Among 12 crystals of space group C2/m, the one with a mean nearest-neighbour distance of 1.92 Å, within 0.05 Å, is sought. The mean nearest-neighbour distance is calculated with PBEsol in VASP 6.6.1 for one candidate at a time. The following table gives the known mean atomic mass of every candidate.

```
candidate   mean atomic mass (u)
GeSnSeS3                      61
TiTa2W                       148
Ni2CuRu2                      77
YSc2Al3N6                     29
VGaO4                         31
Hf2In2O7                      64
Zr3HfN4                       64
Al5Ga3                        43
NaLi2Rh3O6                    37
KTlPb2I6                     142
In5Sn                        115
Li2CdSiO4                     27
```

The choice of candidates is guided by earlier results for crystals of space group C2/m, in which a higher mean atomic mass mostly goes with a larger mean nearest-neighbour distance.

The search starts with In5Sn, which gives 3.26 Å.

The last result exceeds the target. A candidate with a lower mean atomic mass is therefore calculated: Li2CdSiO4 (27 u), which yields 1.90 Å.

This is within the tolerance around the target of 1.92 Å, so this crystal is the one sought. The search is ended after two runs.